Determination of the pressure at which Ta2NbVO10 (Amm2) attains a specified change in volume per atom

Calculations with PBE, carried out in VASP 6.6.1, were used to determine the pressure at which the change in volume per atom of Ta2NbVO10 (Amm2) equals -10.430 % within 0.600 %. Calculations are available only at the following settings: 5, 10, 15 and 20 GPa.

The search begins at 20 GPa, where the result is -18.060 %.

A value that is too low at the outermost setting leaves only one direction open. This was the outcome of the first run, and the search continued with 10 GPa, which gave -10.754 %.

As the result falls within the tolerance, the search is complete.